**Searching crystals that contain magnesium for a wanted band gap**

Let's search 14 crystals that contain magnesium for one whose band gap comes to 0.631 eV, within 0.100 eV, calculating one candidate at a time with WC in FLEUR. Just so it's clear where the structures come from, they had been relaxed with r2SCAN beforehand, not with the method used for these values. The table gives the mean atomic mass for all the candidates, known beforehand.

| candidate | mean atomic mass (u) |
|---|---|
| MgZnCd2Te4 (Pm) | 103.11 |
| Mg4ZnO5 (I4/mmm) | 24.26 |
| MgZn2O3 (P3m1) | 33.84 |
| MgZn2O3 (P-3m1) | 33.84 |
| MgCdSe2 (P-3m1) | 73.66 |
| MgSe2 (P6_3/mmc) | 60.75 |
| MgHg2O3 (P-3m1) | 78.91 |
| MgZn3O4 (Cmmm) | 35.56 |
| K2CaMgF6 (Fm-3m) | 25.66 |
| MgZnSe2 (P-4m2) | 61.91 |
| MgCdTe2 (P-3m1) | 97.98 |
| Lu3MgO (Pm-3m) | 113.04 |
| MgCdPb2P4 (I-4) | 84.38 |
| MgCd2O3 (P-3m1) | 49.52 |

We can lean on earlier results here. For crystals that contain magnesium, a higher mean atomic mass mostly comes with a smaller band gap.

The search opens with Mg4ZnO5, with a band gap of 2.753 eV.

That is too high, so a crystal with a higher mean atomic mass comes next: MgSe2, with a mean atomic mass of 60.75 u. It gives 0.000 eV.

From a straight line through the last two results, we'd want a mean atomic mass around 52.39 u. That points to MgCd2O3 (49.52 u), with a result of 0.599 eV.

So this is the crystal we were looking for.